Our aim is a density of 5.80 g/cm³ for CsPbF3 (cubic perovskite), within 0.01 g/cm³, by choosing the share of Pb replaced by Cd. We find the right setting through r2SCAN calculations done with VASP. Keep in mind that runs are possible at 0, 33.3, 66.7 and 100 % and at no other settings.

At 66.7 %, the first calculation yields 5.71 g/cm³.

The value is below the target. With only one run we cannot yet tell the direction, so we try 0 % next, which gives 5.84 g/cm³.

Fitting a straight line to the last two points, we expect the target at roughly 21 %. The closest available choice, 33.3 %, yields 5.80 g/cm³.

This value is close enough to the target, so the search is finished.

The following table gathers every run discussed so far, listed in the order in which they were performed.

```
share replaced (%)  density (g/cm³)
66.7                           5.71
0                              5.84
33.3                           5.80
```